**A target minimum direct gap among crystals of space group R-3m that contain sulfur**

The aim is to find, among 12 crystals of space group R-3m that contain sulfur, one with a minimum direct gap of 0.924 eV to within 0.100 eV. Each candidate was calculated in turn with r2SCAN in VASP 6.6.1. The geometries used here come from an earlier relaxation with PBEsol. Each candidate's mean atomic mass, already known, is given below.

```
candidate  mean atomic mass (u)
Cd2SeS                       84
MgPbS2                       74
MgPb3S4                      97
SnPb4S5                     111
CdPbS2                       96
TiSn3S8                      55
Pb5Te2S3                    139
LuSF                         75
Pb5SeS4                     124
SrCa4S5                      41
RbLuS2                       81
Pb5Se2S3                    129
```

For crystals of space group R-3m that contain sulfur, earlier results show that a higher mean atomic mass mostly goes with a smaller minimum direct gap. The choice of candidate follows this. Starting with Pb5SeS4, we obtain 0.555 eV. That is too low, so next is a crystal with a lower mean atomic mass: SnPb4S5, at 111 u. It gives 0.275 eV. The result for SnPb4S5 moved away from the target, against the rule of thumb, so the mean atomic mass is not all that counts. The search continues. Since the value falls short, we chose MgPb3S4, with a lower mean atomic mass of 97 u, and obtained 0.941 eV. MgPb3S4 meets the target with 0.941 eV, after three runs.